### Finding the share of Ga replaced by Al that gives ScGa3In2N6 (Cm) the wanted maximum zone-centre vibration frequency

This entry tracks the search for the share of Ga replaced by Al that brings the maximum zone-centre vibration frequency of ScGa3In2N6 (Cm) to 698.11 cm⁻¹, within 3.00 cm⁻¹, using PBE calculations in the unnamed code. The available runs cover 0, 33.3, 66.7 and 100 %, and nothing in between or beyond.

Starting at 66.7 %, we get 705.18 cm⁻¹.

That is too high, and one run doesn't show which way to go, so a second run follows at 33.3 %. It gives 698.29 cm⁻¹. This is close enough to the target of 698.11 cm⁻¹, and the search ends after two runs.